Among 8 crystals of the NiAs type that contain tellurium, one with a maximum zone-centre phonon frequency without LO shift of 239.77 cm⁻¹ within 3.00 cm⁻¹ is searched for. Each candidate is calculated in turn with PET-OMat-S using UPET.

Known values of the mean atomic mass for all candidates are as follows.

| candidate | mean atomic mass (u) |
|---|---|
| CaTe | 84 |
| ScTe | 86 |
| FeTe | 92 |
| NiTe | 93 |
| CoTe | 93 |
| PbTe | 167 |
| SmTe | 139 |
| PdTe | 117 |

Among crystals of the NiAs type that contain tellurium, a higher mean atomic mass has mostly been found together with a lower maximum zone-centre phonon frequency without LO shift in earlier calculations, and the search is guided accordingly.

1. The search starts with PbTe, for which 104.97 cm⁻¹ is obtained.
2. Since the value is too low, CaTe is calculated next for its lower mean atomic mass of 84 u. The result is 240.24 cm⁻¹.

The crystal sought is thus identified after two runs.